The aim here is to find the strain along [1-100] under uniaxial stress for which Mg4H2O5 (P-3m1) has a volume per atom of 8.588 Å³, within 0.005 Å³, using PBE+D3(BJ) calculations in VASP 6.6.1. Runs are limited to 0, +0.5, +1 and +1.5 %, and no intermediate settings are available.

Starting at 0 %, we obtain 8.546 Å³. So far the value is too low. It is known that stretching a crystal usually gives it more volume. The search therefore moves to +1 %, which gives 8.599 Å³. The target lies between the results at 0 % and +1 %, so the next run is at +0.5 %, between them. It gives 8.572 Å³. No setting meets the tolerance. The target of 8.588 Å³ lies between the results for the neighbouring settings +0.5 % and +1 %, but neither is close enough. The closer of the two is +1 %, with 8.599 Å³, and a straight line between the two results reaches the target at about +0.80 %.